Finding the thickness of a film with (11-20) faces that gives CdZnS2 (R3m) a wanted mean nearest-neighbour distance

Using r2SCAN in VASP, we look for the thickness of a film with (11-20) faces at which the mean nearest-neighbour distance of CdZnS2 (R3m) comes to 2.3542 Å, with a tolerance of 0.0010 Å. The calculations are possible at 5.9, 7.9, 9.9 and 11.8 Å and at no other setting.

At 9.9 Å, our first run yields 2.3511 Å. We are below the target but cannot yet tell which way to go, so we run at 11.8 Å as well. This gives 2.3544 Å. The search stops here, with two runs in total, because this value matches 2.3542 Å closely enough.